The task is to find the biaxial strain in the (111) plane at which CoSi2 (fluorite) has a mean nearest-neighbour distance of 2.280 Å, to within 0.001 Å. The mean nearest-neighbour distance is calculated with LDA in SIESTA. We are restricted to runs at -1.5, -1, -0.5 and 0 %.

We start at 0 %. The result is 2.289 Å. The value so far is too high. Since stretching a crystal usually moves its atoms apart, the next setting to try is -1 %, which gives 2.276 Å. From a straight line through the two latest points, the target should be near -0.69 %. At -0.5 %, the nearest possible setting, we get 2.282 Å. Since -1 % and -0.5 % are neighbouring settings whose results enclose the target of 2.280 Å, and neither result falls within the tolerance, no available setting meets the target. We report -0.5 %, which comes closest with 2.282 Å. A straight line between the two results puts the target at about -0.67 %.